The task is to find the biaxial strain in the (0001) plane giving GeSnBi2Te5 (R3m) a density of 7.076 g/cm³, to within 0.006 g/cm³. Runs are done with rev-vdW-DF2 in VASP. The available settings are limited to -1.5, -1, -0.5 and 0 %.

The first run, at 0 %, gives 6.960 g/cm³. The value so far is too low. Since stretching a crystal usually lowers its density, the next run used -0.5 %, which gave 6.998 g/cm³. A straight line through the last two results meets the target at about -1.53 %, so we run at the nearest available setting, -1.5 %, and get 7.077 g/cm³. This is within tolerance of the target, so the search ends.